I look for a volume per atom of 24.56 Å³, within 0.40 Å³, among 14 crystals that contain palladium. The calculations are done with PBEsol in VASP, one crystal at a time.

What I have to start with is the mean atomic mass of each candidate, listed below.

```
candidate       structure  mean atomic mass (u)
PdPtSiGe             P4mm                   101
NiPd2PtSi3Ge           Pm                    78
CuAg2AuPd2Sn2          Pm                   116
PdBi2                C2/m                   175
CdPdSi               Fmmm                    82
Mn3Pd          Cu3Au type                    68
CoPd                 P3m1                    83
CuAgPdGe            F-43m                    88
Co3Cu2Pd             P3m1                    68
CrFePdPt             Pmm2                   102
MnNi2Pd               R3m                    70
BaNiPdAs2          P2_1/m                    90
Pd3Sn7              Im-3m                   115
LiPdPt3              P2/m                   140
```

Earlier results tell me that, for crystals that contain palladium, the volume per atom mostly follows the mean atomic mass. This guides which candidate I try next.

My first choice is CdPdSi, with a result of 16.67 Å³.

That is too low, so I turn to a crystal with a higher mean atomic mass: LiPdPt3, at 140 u. It gives 14.28 Å³.

With LiPdPt3 the value went the wrong way, contrary to the rule of thumb. Clearly the mean atomic mass does not decide everything, and the search continues. Since the value lies below the target, I choose a crystal with a higher mean atomic mass. This is PdBi2 (175 u), which gives 24.81 Å³.

That meets the target 24.56 Å³ within the tolerance, so the search ends with this crystal.